## Adjustment of strain along [010] under uniaxial stress to reach a set transverse strain for TaCrTe4 (P2/m)

The question was at which strain along [010] under uniaxial stress the transverse strain of TaCrTe4 (P2/m) would be -0.377 %, with a tolerance of 0.080 %. It was answered by runs with rev-vdW-DF2 in VASP 6.6.1. At no setting other than -2, -1, +1 and +2 % was a run possible.

At -2 %, the starting point, the result was 0.848 %. -1 % was tried next and gave 0.475 %. It had been chosen because the value was too high and because a crystal that is stretched in one direction usually shrinks across it. The straight line through the two most recent results crossed the target near +1.3 %. At +1 %, the nearest available setting, the result was -0.413 %. This lay within the tolerance, and no further settings were tried.

Each of the runs described above appears in the table below, in the order in which it was made.

| strain (%) | transverse strain (%) |
|---|---|
| -2 | 0.848 |
| -1 | 0.475 |
| 1 | -0.413 |